To identify which of 8 crystals that contain gold reaches a Fermi velocity of 11.25 ×10⁵ m/s within 0.10 ×10⁵ m/s, the Fermi velocity is calculated candidate by candidate with MS2 as implemented in GPAW. Prior to these calculations, the structures were relaxed with r2SCAN.

Known values of the mean atomic mass for the candidates are collected in the following table.

```
candidate     structure  mean atomic mass (u)
Al2Au      antifluorite                    84
InAuBi     half-Heusler                   174
AgAu2Sn           P-6m2                   155
YTlAu2          Heusler                   172
InAgAu     half-Heusler                   140
MnAu2Sn         Heusler                   142
Au2PdSn           P-6m2                   155
YCdAu2          Heusler                   149
```

Earlier results for crystals that contain gold show that those with a higher mean atomic mass mostly have a lower Fermi velocity. This trend was used to guide the choice of candidates. The first crystal examined is InAuBi, and its Fermi velocity is 8.05 ×10⁵ m/s. The value is too low, and InAgAu, having a lower mean atomic mass of 140 u, is therefore examined. It gives 11.21 ×10⁵ m/s. The target of 11.25 ×10⁵ m/s is reached within the tolerance, and the search was completed after two runs with this crystal.